Using PBE in VASP 6.6.1, we searched for the share of N replaced by O at which the density of states near the Fermi level of TaMoN2 (Pmm2) equalled 0.527 states/eV per atom within 0.007 states/eV per atom. Only 0, 6.25, 12.5 and 25 % were open to calculation, so the answer had to be chosen from among these values.

At 6.25 %, the first calculation gave 0.427 states/eV per atom. Too low, but one run alone did not reveal which way to move. A run at 0 % followed and gave 0.400 states/eV per atom. Treating the last two results as lying on a straight line gave an estimate of about 29.4 %, so the next run was made at 25 %, yielding 0.531 states/eV per atom. This fell within the tolerance, so the search was complete after three runs.